Search over biaxial strain in the (0001) plane for a chosen in-plane stress of BiSb3Te6 (R3m)

Aim of these runs: find the biaxial strain in the (0001) plane at which the in-plane stress of BiSb3Te6 (R3m) comes to -0.72 GPa within 0.07 GPa. Method: PBE+D3(BJ), program: VASP. My calculations are restricted to -1, -0.5, +0.5 and +1 %, so the answer has to come from those runs.

I start at -0.5 %, which gives -0.37 GPa. More stretching needs more tensile stress. With the current value too high, that points me to -1 %, and the run there gives -0.73 GPa. That is inside the tolerance, and I need no further runs. Interpolated between the runs, the value would be exactly -0.72 GPa at roughly -0.986 %.